The aim is to find the biaxial strain in the (001) plane at which the maximum zone-centre phonon frequency without LO shift of Si4Ge5Sn (I-4m2) reaches 358.5 cm⁻¹, to within 1.0 cm⁻¹. This is answered with GFN1-xTB calculations in tblite. The available runs are restricted to -3.6, -2.4, -1.2 and 0 %.

At 0 %, the starting point, the result is 344.9 cm⁻¹. Next is -1.2 %, which gives 352.1 cm⁻¹. It was chosen because the first run, at an extreme of the range, gave a value below the target, so only one side of the range was left to search. A straight line through the last two runs reaches the target at about -2.3 %. The nearest available setting is -2.4 %, which gives 358.9 cm⁻¹. With this the target of 358.5 cm⁻¹ is met to within tolerance, and no further runs are needed.